We calculate the density of MgZn2Cd2Te5 (Imm2) with PET-OMAD-S in UPET at several values of the biaxial strain in the (001) plane until it equals 5.41 g/cm³ within 0.01 g/cm³. Runs are possible only at -2, -1, 0, +1 and +2 %.

The first run, at +2 %, gives 5.30 g/cm³. The value is too low. Since stretching a crystal usually lowers its density, the next setting is +1 %, which gives 5.33 g/cm³. A linear estimate puts the target at about −1.7 %, so −2 % is next and gives 5.46 g/cm³. Drawing a straight line through the last two results gives roughly −0.8 %. The closest setting, −1 %, yields 5.41 g/cm³. This matches 5.41 g/cm³ within the tolerance. The search ends after four runs.